# Solution: tuning the volume per atom of AlBiO3 (cubic perovskite) through the pressure

The task is to find the pressure that brings the volume per atom of AlBiO3 (cubic perovskite) to 10.28 Å³ within 0.02 Å³. I use PBEsol in VASP for each run. Runs are only possible at 0, 2, 4, 6 and 8 GPa.

The first run, at 0 GPa, gives 10.58 Å³. So far the value is too high. From physics, pressure lowers the volume per atom. I therefore continue with 4 GPa, and the result is 10.38 Å³.

From the last two points, a straight line gives roughly 6.0 GPa. The closest setting I can use is 6 GPa, and it gives 10.29 Å³. With this I have met the target of 10.28 Å³ after three runs.

All runs from the steps above are listed below in the order I made them.

| pressure (GPa) | volume per atom (Å³) |
|---|---|
| 0 | 10.58 |
| 4 | 10.38 |
| 6 | 10.29 |